**Looking for the right density of states near the Fermi level among crystals that contain iron**

The task is to find, among 12 crystals that contain iron, a crystal whose density of states near the Fermi level is 0.54 states/eV per atom within 0.03 states/eV per atom. We use LDA in Quantum ESPRESSO and calculate one candidate after the other. Before these calculations, all structures were relaxed with PBE. We already know the mean atomic mass of all candidates. They are listed below.

| candidate | structure | mean atomic mass (u) |
|---|---|---|
| FeMoP2 | P-3m1 | 53.44 |
| MnFeNi2 | P4/mmm | 57.04 |
| FeCo2 | I4/mmm | 57.90 |
| FeCoPd | P3m1 | 73.73 |
| AlFe2B2 | Cmmm | 32.06 |
| Fe3Sn | Fm-3m | 71.56 |
| FeMoB2 | I4_1md | 43.35 |
| MnFePdPt | P4mm | 103.07 |
| FeNi2 | I4/mmm | 57.74 |
| MnFeNi6 | P4/mmm | 57.87 |
| Fe2Ni | cubic Laves | 56.79 |
| FeNi | R-3m | 57.27 |

Earlier results for crystals that contain iron show that those with a higher mean atomic mass mostly have a higher density of states near the Fermi level. We use this to guide the choice. The first candidate is MnFeNi2, and its density of states near the Fermi level comes out as 0.95 states/eV per atom. The value is too high, so we choose AlFe2B2, which has a lower mean atomic mass of 32.06 u. The calculation gives 0.54 states/eV per atom. That meets the target of 0.54 states/eV per atom within the tolerance, so this is the crystal we wanted.